Our question: among 11 crystals that contain silicon, which one has a minimum direct gap of 4.431 eV, to within 0.200 eV? Each candidate is calculated separately with PBEsol in GPAW 26.7.0. The structures used here were relaxed beforehand with HSE06, another method. Before starting, it helps to list what we already know: the mean atomic mass of every candidate.

\begin{tabular}{lrr}
\hline
candidate & structure & mean atomic mass (u) \\
\hline
SiS2 & I-42d & 30.7 \\
CdCu2SiS4 & Pmn2\_1 & 49.5 \\
ZrSiO4 & F-43m & 30.6 \\
HfSiO4 & F-43m & 45.1 \\
SiGeO4 & F-43m & 27.5 \\
SiPbO4 & F-43m & 49.9 \\
ZnCu2SiS4 & Pmn2\_1 & 43.6 \\
Cu2HgSiTeSeS2 & Cm & 78.3 \\
CdCuAgSiTe4 & I-4 & 102.8 \\
Ag2SiSe3 & Cmc2\_1 & 80.1 \\
TiSiO4 & F-43m & 23.3 \\
\hline
\end{tabular}

For crystals that contain silicon, earlier results suggest that a higher mean atomic mass usually goes with a smaller minimum direct gap. This helps us decide which candidate to try.

1. Our first calculation is for SiS2, with a result of 3.310 eV.
2. The result is below the target. Following the rule of thumb, we move to a lower mean atomic mass and choose TiSiO4 (23.3 u), which gives 4.255 eV.

This lies within the tolerance, so the search ends with this crystal.